### Screening of crystals of space group R3m for a target bulk modulus

Among 13 crystals of space group R3m, one with a bulk modulus of 180.3 GPa, within 1.0 GPa, is to be found. Candidates are calculated one at a time with PBE+D3(BJ) in the unnamed code.

Known volume per atom of the candidates, from previous calculations:

| candidate | volume per atom (Å³) |
|---|---|
| BiSbSe3 | 27.2 |
| GaInSe2 | 26.7 |
| ScBiTe3 | 30.9 |
| Cd2PCl | 27.6 |
| ZnSnSe2 | 26.8 |
| ZrTiTe2N | 19.3 |
| In4Se3S | 28.5 |
| BiSbTeSe2 | 28.9 |
| ZnSiN2 | 10.5 |
| MoTeS | 20.4 |
| ReTeS | 20.1 |
| BiPTe2Se | 27.1 |
| GaInTeSe | 29.4 |

Earlier results for crystals of space group R3m show that those with a larger volume per atom mostly have a lower bulk modulus. This was used to guide the choice.

The search starts with BiSbSe3, for which a bulk modulus of 40.3 GPa is obtained.

The value lies below the target. A smaller volume per atom is therefore sought, and ZnSiN2, at 10.5 Å³, gives 180.4 GPa.

This crystal matches the target, so the search is stopped. Total: two runs.